## Finding the biaxial strain in the (0001) plane that sets the mean nearest-neighbour distance of Cr5P4I4 (P3m1)

For Cr5P4I4 (P3m1), the mean nearest-neighbour distance should be 2.4669 Å, within 0.0020 Å. Which biaxial strain in the (0001) plane gives this? PBEsol calculations in the unnamed code are used to find out. The available settings are 0, +1, +2 and +3 %, and no others.

The first run is at 0 %. It gives 2.4487 Å. The value so far is too low. We know that stretching a crystal usually moves its atoms apart. So the next setting is +2 %. It gives 2.4636 Å. The direction was right, but the step was too short. So we go on to +3 %. The result is 2.4712 Å. The search ends without a match. 2.4669 Å falls between the results of the neighbouring settings +2 % and +3 %, but neither is within the tolerance. The closest is +2 %, at 2.4636 Å. Interpolating in a straight line gives about +2.4 %.